Which of these 11 crystals of space group Imm2 has a shear modulus of 8 GPa, within 2 GPa? We find out by running SevenNet-0 in SevenNet on one candidate at a time.

Earlier calculations tell us the mean nearest-neighbour distance of all the candidates. Let us write them down.

```
candidate,mean nearest-neighbour distance (Å)
BaRu2SnO6,2.0867
BaRu2PbO6,2.1294
ZnHg2Te2S,2.6590
Sr2Ca2Bi2O,2.8321
Zn3Hg2Se5,2.5384
Sc2Al2GaP5,2.4114
Ba2Sr2BiSb,3.4698
CoNiCu2,2.4940
TaNbC2,2.2746
CuAuSn2,2.6968
Nb2AsP,2.5690
```

Earlier results for crystals of space group Imm2 show that those with a larger mean nearest-neighbour distance mostly have a lower shear modulus. We use that to pick which candidate to try. The first candidate is Sc2Al2GaP5, which gives 17 GPa. That is too high, so we pick a crystal with a larger mean nearest-neighbour distance: Zn3Hg2Se5, at 2.5384 Å, which gives 16 GPa. Too high. We move to a larger mean nearest-neighbour distance and take ZnHg2Te2S, whose mean nearest-neighbour distance is 2.6590 Å. It gives 10 GPa. So ZnHg2Te2S is our answer, with 10 GPa. It takes three runs to get there.